## The lattice parameter c of TiO2 (P6_222) as a function of share of Ti replaced by Ge

The aim is to find, by calculation with r2SCAN in GPAW 26.7.0, the share of Ti replaced by Ge for which the lattice parameter c of TiO2 (P6_222) equals 6.17 Å within 0.02 Å. Calculations are available at 0, 33.3, 66.7 and 100 % and at no other settings.

A first calculation is made at 100 % and returns 5.91 Å.

The first run was placed at one end of the range of settings, and its result came out too low. Only settings on one side are left to try, so the search moves to 66.7 %, which gives 6.06 Å.

The linear estimate from the last two runs is about 42 %, and the nearest available setting, 33.3 %, yields 6.18 Å.

Since this falls within the tolerance, the search is complete.